Here the task is to find, among 8 crystals of space group R-3c, a crystal whose density of states near the Fermi level is 1.110 states/eV per atom, with a tolerance of 0.030 states/eV per atom. Each candidate is calculated separately with r2SCAN, running VASP. These values rest on structures that had already been relaxed, using PBE rather than the present method. Each candidate comes with a known mean atomic mass, given in this table.

| candidate | mean atomic mass (u) |
|---|---|
| ScTiO3 | 28.2 |
| Mn2O3 | 31.6 |
| Fe2O3 | 31.9 |
| MnBO3 | 22.7 |
| ZnWO3 | 59.4 |
| FeCO3 | 23.2 |
| Ag2I3 | 119.3 |
| Ag2Br3 | 91.1 |

I rely on a pattern seen earlier for crystals of space group R-3c: those with a higher mean atomic mass mostly show a higher density of states near the Fermi level.

Starting with MnBO3, I get 0.228 states/eV per atom. Too low, then. I move to Ag2I3, whose mean atomic mass is higher at 119.3 u, and get 1.126 states/eV per atom. That meets the target 1.110 states/eV per atom within the tolerance, so the search ends with this crystal.